Aim: the pressure that brings the mean nearest-neighbour distance of Zn4SeS3 (P-43m) to 2.255 Å, within 0.005 Å. Method: LDA in SIESTA. The set of settings I can compute is fixed to 0, 5, 10 and 15 GPa, and no other setting can be checked.

At 0 GPa, the first calculation yields 2.333 Å. The last run left the value too high. Given that pressure usually brings the atoms closer together, the next setting should be 5 GPa. With it I get 2.289 Å. I estimate the target at about 8.9 GPa with a straight line through the previous two runs. Running at 10 GPa, the nearest setting, I obtain 2.254 Å. That meets the target of 2.255 Å within the tolerance, and the search ends after three runs.

I list the complete sequence of runs below, in the order in which I performed them.

```
pressure (GPa),mean nearest-neighbour distance (Å)
0,2.333
5,2.289
10,2.254
```